A crystal with a chosen volume per atom among crystals of space group I-4m2 that contain sulfur

I looked for a crystal with a volume per atom of 31.5 Å³, within 0.3 Å³, among 14 crystals of space group I-4m2 that contain sulfur, working through them one at a time with PET-MAD-S 1.6 in UPET 0.3.1. The mean atomic mass, which did not need calculating, is given for each candidate in the table below.

| candidate | mean atomic mass (u) |
|---|---|
| In2CuSbS2 | 80 |
| Zn3Cd2SeS4 | 63 |
| Ti4CS | 39 |
| MgScS2I | 52 |
| GeSb2Te2S2 | 91 |
| Cd3Te2S | 104 |
| In2CuAsS2 | 72 |
| Zn4CdS5 | 53 |
| In2SnTe2S2 | 95 |
| Sc2GeTe2S2 | 69 |
| MgZn4S5 | 45 |
| YSnSbS4 | 65 |
| ZnHg4S5 | 103 |
| In2CuPS2 | 65 |

The choice was guided by earlier results for crystals of space group I-4m2 that contain sulfur, where those with a higher mean atomic mass mostly also have a larger volume per atom.

To begin with I took Sc2GeTe2S2, which gave 25.4 Å³.

Since the result was below the target, I moved to ZnHg4S5, with a higher mean atomic mass of 103 u, and got 24.7 Å³.

Against expectation, the value for ZnHg4S5 drifted away from the target, a sign that the mean atomic mass is not all that matters. I went on searching. Being too low, the result pointed to a crystal with a higher mean atomic mass. That was Cd3Te2S, at 104 u, with a result of 31.7 Å³.

That matches 31.5 Å³, so this crystal is the one the search was after.